# Biaxial strain in the (0001) plane required for a given strain normal to the plane of Cu3Ge (P-6m2)

The aim is to find the biaxial strain in the (0001) plane at which Cu3Ge (P-6m2) has a strain normal to the plane of −0.59 %, within 0.10 %. The strain normal to the plane is calculated with PBEsol in GPAW. The settings at which a run can be performed are -1.5, -0.75, +0.75 and +1.5 %, and no intermediate values are available.

A first calculation at +1.5 % gives −1.30 %.

With the result too low, the search turns to the side indicated by physics: a crystal that is stretched in a plane usually gets thinner across it. Accordingly, −0.75 % is run next and returns 0.58 %.

By a linear estimate through the last two points, the target lies at about +0.65 %. The next run uses +0.75 % and yields −0.65 %.

This is within the tolerance of the target, and the search stops after three runs.

The following table records each run in the sequence in which it was performed.

| strain (%) | normal strain (%) |
|---|---|
| 1.5 | −1.30 |
| −0.75 | 0.58 |
| 0.75 | −0.65 |